What strain along [100] under uniaxial stress gives Y2ScAlGaN5 (Cm) the density we want?

The question here is which strain along [100] under uniaxial stress brings the density of Y2ScAlGaN5 (Cm) to 5.47 g/cm³, within 0.01 g/cm³. We answer it with PBEsol calculations in VASP. The possible settings are -1.5, -0.75, 0, +0.75 and +1.5 %. Runs at other values are not an option.

We start at 0 % and get 5.52 g/cm³.

Physics gives a clear hint here, since stretching a crystal usually lowers its density. As the value so far is too high, the next step is +1.5 %, which yields 5.47 g/cm³.

The run at +1.5 %, with 5.47 g/cm³, meets the target, and the search ends after two runs.